The aim is to find the strain along [0001] under uniaxial stress at which CrSi2 (P6_422) attains a mean nearest-neighbour distance of 2.4649 Å, to within 0.0040 Å. Calculations with rSCAN in GPAW 26.7.0 provide the answer. Runs are available at -2.4, -1.2, 0, +1.2 and +2.4 % and at no other settings.

A first run at 0 % returns 2.4562 Å.

The value so far is too low. Since stretching a crystal usually moves its atoms apart, the search moves to +2.4 %, which gives 2.4962 Å.

Since the runs at 0 % and +2.4 % bracket the target, we try +1.2 %, which lies between them, and obtain 2.4762 Å.

The target of 2.4649 Å falls between the results for 0 % and +1.2 %, and no setting lies between these two. Neither result is within the tolerance. The best available choice is 0 %, with 2.4562 Å, while a straight line between the two results reaches the target at about +0.5 %.